**On the biaxial strain in the (001) plane required for a given band gap of CdS (zinc blende)**

This section seeks the biaxial strain in the (001) plane that brings the band gap of CdS (zinc blende) to 2.36 eV within 0.01 eV, using a series of PBE0 calculations in PySCF 2.15.1. These calculations start from structures that had already been relaxed with PBE. The set of settings at which calculations were possible is limited to 0, +1, +2 and +3 %.

The first calculation, at 0 %, gives 2.49 eV. A value that is too high at an extreme setting leaves only one direction open. Accordingly, +1 % was examined next, and it gave 2.42 eV. A straight line through the preceding two runs meets the target at approximately +1.9 %. Since +2 % is the nearest setting available, the calculation is made there, giving 2.36 eV. Since this agrees with the target of 2.36 eV to within the tolerance, the search concludes after three runs.